Target: an ionisation energy of 6.0 eV (tolerance 0.1 eV) among 8 films with (11-20) faces. I run LDA in SIESTA on one candidate after another. Before these calculations I had relaxed all crystal structures with PBEsol.

The band gap of every candidate is known from earlier calculations. I list them here.

\begin{tabular}{lrrr}
\hline
candidate & crystal structure & film & band gap (eV) \\
\hline
InBAs2(11-20) & R3m & 7.6 Å & 0.5 \\
NaAgBrCl(11-20) & R3m & 6.1 Å & 2.6 \\
MgZn2S3(11-20) & P3m1 & 5.8 Å & 2.8 \\
NaLi5P2(11-20) & P3m1 & 8.6 Å & 1.0 \\
GaIn2AsP2(11-20) & P3m1 & 8.2 Å & 1.2 \\
Si3Sn(11-20) & P3m1 & 4.0 Å, H-capped & 2.7 \\
Al3In2AsP4(11-20) & R3m & 4.0 Å & 2.0 \\
ScGa2InN4(11-20) & P3m1 & 8.4 Å & 1.4 \\
\hline
\end{tabular}

Earlier results for films with (11-20) faces show that those with a larger band gap mostly have a higher ionisation energy. I use this to choose the next candidate.

For InBAs2(11-20), the first candidate, the ionisation energy is 5.0 eV.

Below target, so I go to ScGa2InN4(11-20), with a larger band gap of 1.4 eV, and get 5.1 eV.

The result is too low. Next is NaAgBrCl(11-20), with a band gap of 2.6 eV, which is larger. It gives 5.4 eV.

That is below the target. I move to a larger band gap and take MgZn2S3(11-20) (2.8 eV), which gives 6.0 eV.

That is the one. I stop here.